I looked for the share of Ta replaced by V that brings the density of TaC (rock salt) to 11.80 g/cm³, within 0.40 g/cm³, using HISS in the unnamed code and trying one setting after another. The settings open to us are 0, 25, 50, 75 and 100 %, and no other values can be run.

To begin with I tried 0 %, which gave 14.70 g/cm³. Because the run at the end of the range already gave too high a value, the remaining candidates all lay on one side of it. Of those, 50 % was next, and it gave 10.74 g/cm³.

On a straight line through the previous two points the target falls at about 37 %. Taking the nearest setting, 25 %, gave 12.77 g/cm³. No setting reached the target in the end. 25 % and 50 % are neighbours among the available settings, and 11.80 g/cm³ lies between their results, yet neither result falls within the tolerance. The closer of the two is 25 %, with 12.77 g/cm³, and a straight line between them reaches the target at about 37 %.